### Finding the pressure at which La2TiRuO6 (P4/mmm) reaches a target lattice parameter a

Exercise: at which pressure does the lattice parameter a of La2TiRuO6 (P4/mmm) reach 3.9516 Å, within 0.0020 Å? Calculations with r2SCAN in the unnamed plane-wave code answer this. The search is restricted to 0, 2, 4, 6 and 8 GPa, since no other settings can be run.

A first run at 2 GPa yields 3.9636 Å. The value is too high. We know that pressure usually shortens the lattice parameters, so 6 GPa is the setting to try, and it yields 3.9392 Å. A straight line through the last two runs reaches the target at about 4.0 GPa. The nearest available setting is 4 GPa, which gives 3.9512 Å. This is within the tolerance, and the search stops here, after three runs.